The task is to find the strain along [11-20] under uniaxial stress at which ScInO3 (R32) has a band gap of 2.81 eV, to within 0.01 eV. The calculations use WC in SIESTA. Before these calculations, the structures had been relaxed with PBEsol, which is not the method used for the values here. We can only run the calculation at the following settings: -0.8, 0, +0.8 and +1.6 %.

The first run, at 0 %, gives 2.84 eV. We are above the target and need a second point to find the direction. At +0.8 % the result is 2.80 eV. With this, we are within the tolerance of the target, and no further runs are needed.